This section determines the strain along [001] under uniaxial stress for which ZrO2 (I4_1/amd) has a minimum direct gap of 4.09 eV, with a tolerance of 0.01 eV. The calculations were done with FLEUR at the PBE level. Geometry relaxation had been carried out with PBEsol and was not repeated here. Settings other than -2.25, -1.5, -0.75 and 0 % cannot be run.

Run 1 at 0 % gives 4.17 eV. Run 1 was made at an extreme setting. Its result exceeds the target, which leaves the settings on one side as the only candidates. -1.5 % follows and yields 4.12 eV. The linear estimate is -2.40 %. The next run is therefore at -2.25 %, and it gives 4.09 eV. The result is within the tolerance, so no further runs are needed. Total: three runs.